At what pressure does Sr2ZrTiO6 (P4/mmm) have a lattice parameter a of 5.65 Å, within 0.01 Å? This is determined by calculation, using PBEsol in Quantum ESPRESSO. Only the settings 0, 2, 4 and 6 GPa are available for calculation.

The initial run was made at 4 GPa and gave 5.61 Å. The value so far is too low. Since pressure usually shortens the lattice parameters, the next setting is 0 GPa, on the side this indicates. It gives 5.65 Å. This is within tolerance of the target, so the search ends after two runs.